For NaCl (zinc blende), the volume per atom is sought at which the pressure equals -0.9 GPa to within 0.1 GPa. The runs were made in the unnamed plane-wave code with r2SCAN. Runs are possible at 27.66, 28.543, 29.426 and 31.191 Å³ and at no other settings.

A first run was made at 27.66 Å³, giving 1.4 GPa. The value obtained so far is too high. Since a smaller volume means a higher pressure, the next run is made with 29.426 Å³, which gives 0.0 GPa. A straight line through the last two runs reaches the target at about 30.56 Å³. The nearest available setting, 31.191 Å³, was run next and gave -0.9 GPa. As the target is reached within the tolerance, the search is stopped. Three runs were made in all.

A summary of all runs is given below, arranged in the order of their execution.

```
volume per atom (Å³)  pressure (GPa)
27.66                            1.4
29.426                           0.0
31.191                          -0.9
```